# The strain along [1-100] under uniaxial stress that gives WSiC2 (R3m) a chosen density

The task is to find a strain along [1-100] under uniaxial stress for WSiC2 (R3m). At that strain along [1-100] under uniaxial stress, the density should be 8.38 g/cm³, within 0.01 g/cm³. Calculations with r2SCAN in VASP 6.6.1 answer this. The settings at which a calculation may be performed are restricted to -0.8, 0, +0.8 and +1.6 %.

The first result is 8.41 g/cm³. It comes from the run at 0 %. So far the result was too high. It is known that stretching a crystal usually lowers its density. That pointed to +1.6 % as the next setting. The run gave 8.35 g/cm³.

Draw a straight line through the last two results. It meets the target near +0.80 %. The closest setting is +0.8 %, which gives 8.38 g/cm³. This result is within the tolerance. In total the search used three runs.